The task is to find one of 12 crystals of space group Cm whose volume per atom is 16.91 Å³, within 0.80 Å³. The volume per atom is obtained from calculations with PET-OMat-S in UPET 0.3.1, made for a single candidate at a time. The mean atomic mass is already known for every candidate and is listed in the table below.

| candidate | mean atomic mass (u) |
|---|---|
| Al5GaAs6 | 54.51 |
| GaInO3 | 46.51 |
| AlGaIn2N4 | 47.80 |
| Al4SbP3 | 40.33 |
| In5Sb2As2P | 99.84 |
| TaNbAs2 | 105.92 |
| MnCo2NiB2 | 42.19 |
| Si10GePb | 46.72 |
| ZrSnPb2Se6 | 109.82 |
| MgFeSe2 | 59.52 |
| ScAl7N8 | 21.62 |
| SiSn2C3 | 50.26 |

Among crystals of space group Cm, a higher mean atomic mass has mostly gone together with a larger volume per atom in earlier results. The search makes use of this tendency. For the first candidate, AlGaIn2N4, the volume per atom is found to be 13.58 Å³. As the last result is too low, we move to MgFeSe2, whose mean atomic mass is higher at 59.52 u, and obtain 25.07 Å³. A straight line through the last two results puts the target at a mean atomic mass of about 51.20 u. Of the candidates left, SiSn2C3 comes nearest, with 50.26 u, and it gives 17.39 Å³. With this value inside the tolerance, the crystal in question has been found.